The task was to identify which of 15 crystals of space group C2 that contain oxygen has a Young's modulus of 85.94 GPa within 5.00 GPa. The Young's modulus was computed successively for individual candidates with PBEsol in VASP.

Earlier calculations provide the volume per atom for all candidates, as summarised below.

| candidate | volume per atom (Å³) |
|---|---|
| Al3BiO6 | 13.822 |
| YInSi2O7 | 12.466 |
| SiGe2SnO8 | 15.288 |
| AlB2BiO6 | 14.087 |
| TiGe2O6 | 15.238 |
| LaYSi2O7 | 13.640 |
| GeC3O8 | 8.879 |
| Si3CO8 | 11.751 |
| Al2Ag2SO3 | 14.279 |
| ScInSi2O7 | 11.795 |
| LiCu4BiO4 | 13.206 |
| B3AsO6 | 10.933 |
| Ga3As2PO12 | 13.563 |
| Rb2NaTi2AgO6 | 14.996 |
| Mg3ZnSi4O12 | 10.940 |

Earlier results establish a tendency within crystals of space group C2 that contain oxygen: those with a larger volume per atom mostly have a lower Young's modulus. The candidates were chosen with this in mind. The search started with LaYSi2O7, whose Young's modulus comes out as 122.19 GPa. To lower the result, we selected a crystal with a larger volume per atom: Rb2NaTi2AgO6, at 14.996 Å³. Its calculation yields 41.64 GPa. Linear estimation from the two most recent results points to a volume per atom of about 14.250 Å³. Among the remaining crystals, Al2Ag2SO3, with 14.279 Å³, is closest and gave 68.42 GPa. A straight line through the two most recent results meets the target at a volume per atom near 13.810 Å³. The nearest remaining candidate, Al3BiO6 with 13.822 Å³, gives 87.20 GPa. As this value matches the target within the tolerance, the search ends with this crystal, after four runs in total.